The aim is to find the biaxial strain in the (10-10) plane that gives Ta2CS (R-3m) a volume per atom of 13.287 Å³, within 0.020 Å³. This is worked out with a series of calculations using PET-OMAD-S in UPET 0.3.1. Results can be obtained for -3.6, -2.4, -1.2 and 0 % and nothing in between.

We start at 0 % and get 13.439 Å³.
Physics gives a clear hint here, since stretching a crystal usually gives it more volume. As the value so far is too high, the next step is -2.4 %, which yields 13.137 Å³.
The linear estimate from the last two runs is about -1.2 %. The nearest setting to that is -1.2 %, and the run there gives 13.286 Å³.
That is within the tolerance, so the search ends here after three runs.